## A hunt through crystals of space group I4/m for a given maximum atomic spin moment

Among 8 crystals of space group I4/m, we seek one whose maximum atomic spin moment is 0.570 μB, within 0.030 μB. Calculations with PBE in VASP 6.6.1 check the candidates one at a time. Past calculations have worked out the density of states at the Fermi level for each of these crystals. The table below collects them.

| candidate | DOS at the Fermi level (states/eV per atom) |
|---|---|
| Ca2TiRuO6 | 0.26 |
| TiRuPb2O6 | 0.26 |
| Lu2ScTiO6 | 0.46 |
| La2ScTiO6 | 0.47 |
| Sr2ZrRuO6 | 0.29 |
| Sr2TiRuO6 | 0.23 |
| Sr2NiIrO6 | 0.19 |
| Y2ScTiO6 | 0.44 |

Among crystals of space group I4/m, a higher density of states at the Fermi level mostly goes with a smaller maximum atomic spin moment, according to earlier results. The search uses this to pick the next candidate.

We start with Ca2TiRuO6. The result is 1.377 μB. The result is above the target. We turn to a crystal with a higher density of states at the Fermi level: Lu2ScTiO6, at 0.46 states/eV per atom. Its result is 0.560 μB. The result is within the tolerance of the target value. This crystal is the answer.